### Search among crystals of three elements for a target maximum zone-centre phonon frequency without LO shift

Which of 15 crystals of three elements has a maximum zone-centre phonon frequency without LO shift of 171.1 cm⁻¹, within 20.0 cm⁻¹? The maximum zone-centre phonon frequency without LO shift is calculated with PBE in VASP 6.6.1, one candidate at a time. Known values of the bulk modulus, from previous calculations, for all candidates:

| candidate | bulk modulus (GPa) |
|---|---|
| MgCoO2 (P3m1) | 125.1 |
| La2PN (P4/mmm) | 86.5 |
| Mg3Te2Se (P3m1) | 36.9 |
| BaNa2S2 (P-3m1) | 34.2 |
| Cd2HgS3 (P3m1) | 52.8 |
| Al4As3P (Pmm2) | 71.0 |
| Si6SnPb (R3m) | 65.0 |
| ZrHf3O8 (P1) | 199.9 |
| Ti3GaN4 (Pm-3m) | 246.2 |
| InBAs2 (P-4m2) | 73.9 |
| CsHgCl3 (cubic perovskite) | 28.0 |
| WMoN2 (Pnnm) | 367.0 |
| Pd5PtSi3 (Amm2) | 182.8 |
| MgPbO3 (R3c) | 117.6 |
| Na3BrCl2 (Immm) | 22.6 |

Among crystals of three elements, a higher bulk modulus has mostly gone with a higher maximum zone-centre phonon frequency without LO shift in earlier results. The search uses this as a guide.

The first candidate is Si6SnPb. Its maximum zone-centre phonon frequency without LO shift comes out as 427.4 cm⁻¹. This is too high, so the next candidate has a lower bulk modulus: Na3BrCl2, with 22.6 GPa. It gives 177.2 cm⁻¹. The search ends with this crystal.